The search is for a crystal among 11 crystals of space group P4/mmm whose density of states at the Fermi level is 0.37 states/eV per atom, within 0.04 states/eV per atom. Candidates are calculated one at a time with PBEsol in Quantum ESPRESSO.

The volume per atom of every candidate is known from previous calculations and is collected in the following table.

```
candidate  volume per atom (Å³)
MnFeNi2                  10.840
Ba2HfNbO6                13.961
Fe2CoNi                  10.999
TaPb2BiO6                15.012
BaSrNb2O6                13.268
Mn2FeNi                  11.208
ZnCdO2                   11.552
BaSrTa2O6                13.260
La2TiGaO6                11.788
ZnCuO2                    9.411
ZnFeO2                    9.861
```

The choice of candidates rests on earlier results for crystals of space group P4/mmm: in these, a larger volume per atom usually comes with a lower density of states at the Fermi level.

The search starts with MnFeNi2, which gives 1.27 states/eV per atom.

Since the value is too high, Ba2HfNbO6 is chosen next for its larger volume per atom of 13.961 Å³. It yields 0.24 states/eV per atom.

By a linear estimate, a volume per atom of about 13.567 Å³ should meet the target. Among the remaining crystals, BaSrNb2O6 lies nearest with 13.268 Å³. Its result is 0.25 states/eV per atom.

To raise the value, a crystal with a smaller volume per atom is needed. BaSrTa2O6, with 13.260 Å³, gives 0.24 states/eV per atom.

The rule of thumb fails for BaSrTa2O6, whose result lies further from the target. Other things besides the volume per atom matter, and the search continues. Since the value is too low, La2TiGaO6 is chosen next for its smaller volume per atom of 11.788 Å³. It yields 0.34 states/eV per atom.

With this result the search is complete after five runs, and this crystal is the one sought.